# Setting the biaxial strain in the (001) plane to obtain a target volume per atom for GaAs (zinc blende)

Using SevenNet and SevenNet-0, we look for the biaxial strain in the (001) plane at which the calculated volume per atom of GaAs (zinc blende) equals 23.980 Å³, allowing a deviation of 0.050 Å³. The calculations in this exercise can only be run at the following settings: -2, -1, 0, +1 and +2 %.

We begin with a run at -1 %, which gives 23.552 Å³. Since the value is too low and stretching a crystal usually gives it more volume, there is no need to test settings on the other side. The next run, at +1 %, produces 24.004 Å³. This lies within the tolerance of the target, so the search ends here. An interpolation between the runs places the exact value of 23.980 Å³ at about +0.89 %.